### Target ionisation energy of TaVO5 (P2_1/m): scan over thickness of a film with (010) faces

Calculations with PBE in the unnamed code were run for TaVO5 (P2_1/m) to find the thickness of a film with (010) faces giving an ionisation energy of 6.92 eV, within 0.02 eV. Calculations were possible only at 3.7, 5.6, 7.5 and 9.3 Å, so the search was restricted to these settings.

Starting at 7.5 Å, the calculation returned 6.68 eV. This came out too low, but one run alone did not show the direction, so a second run followed at 5.6 Å, giving 6.91 eV. This met the requirement, and no further runs were made.